Among 9 crystals that contain oxygen, we search for one whose exciton binding energy is 1.67 eV within 0.05 eV. The candidates are calculated one by one with HSE06+BSE, using VASP 6.6.1. Before these calculations, the structures were relaxed with a different method, HSE06. For each candidate, the refractive index at 589 nm with excitons from earlier calculations is listed here.

| candidate | structure | refractive index at 589 nm, with excitons |
|---|---|---|
| Ba2ZrTiO6 | Cmcm | 2.348 |
| Ca3V2O8 | C2/m | 2.027 |
| BiFeO3 | R3c | 2.699 |
| InAsO3 | R3m | 2.037 |
| MgWO4 | P2/c | 2.150 |
| GeO2 | I-42d | 1.686 |
| K3SbO4 | P-43n | 1.755 |
| BaTiO3 | Amm2 | 2.377 |
| SrTiO3 | R-3c | 2.524 |

In crystals that contain oxygen, as earlier results show, the exciton binding energy mostly decreases as the refractive index at 589 nm with excitons becomes higher. This served as our guide in the search. The search begins with SrTiO3. Its exciton binding energy is 0.43 eV. The result is below the target. We therefore pick K3SbO4, whose refractive index at 589 nm with excitons is lower at 1.755, and obtain 1.64 eV. This crystal is the one the search was after. Finding it took two runs in total.